We want to find the pressure at which the density of HfTa2SiC2 (P-3m1) comes to 12.49 g/cm³, to within 0.03 g/cm³, using vdW-DF-cx calculations in SIESTA. The calculations can be done at 0, 2.5, 5 and 10 GPa and at no other settings.

The search begins at 2.5 GPa, with a result of 12.36 g/cm³. Our current value was too low. Physics helps here: pressure raises the density. That fixes the side of the next setting, 10 GPa, and the run there gave 12.74 g/cm³. Drawing a straight line through the last two results puts the target at roughly 5.1 GPa. The next run was therefore at 5 GPa, the nearest available setting, and gives 12.49 g/cm³. This lies close enough to the target value of 12.49 g/cm³, so no further runs are needed.

Here is the full list of runs described in this section, in the order in which they were carried out.

| pressure (GPa) | density (g/cm³) |
|---|---|
| 2.5 | 12.36 |
| 10 | 12.74 |
| 5 | 12.49 |